Selecting among crystals that contain lithium by elastic constant C12

The aim was to identify which of 8 crystals that contain lithium had an elastic constant C12 of 37.1 GPa within 0.8 GPa. Candidates were calculated one after the other with PW91 in VASP.

Values of the volume per atom from earlier calculations were available for all candidates and are given below.

<table>
<tr><th>candidate</th><th>structure</th><th>volume per atom (Å³)</th></tr>
<tr><td>Li3Au</td><td>Fm-3m</td><td>15.7</td></tr>
<tr><td>Li3Cd</td><td>Fm-3m</td><td>18.4</td></tr>
<tr><td>Na3LiI4</td><td>P-43m</td><td>42.5</td></tr>
<tr><td>Li3Y</td><td>Fm-3m</td><td>23.3</td></tr>
<tr><td>Li3Zn</td><td>Fm-3m</td><td>16.5</td></tr>
<tr><td>Li3Ag</td><td>Fm-3m</td><td>16.9</td></tr>
<tr><td>Li3AuO</td><td>Pm-3m</td><td>12.5</td></tr>
<tr><td>Na3LiBr4</td><td>P-43m</td><td>33.3</td></tr>
</table>

The selection relied on a trend observed earlier for crystals that contain lithium: where the volume per atom was larger, the elastic constant C12 was mostly lower. We began with Li3Ag, which gave 25.5 GPa. To raise the result, we selected Li3AuO, whose volume per atom of 12.5 Å³ was smaller, and obtained 37.1 GPa. This value fell within the tolerance, so the crystal was accepted and the search was concluded.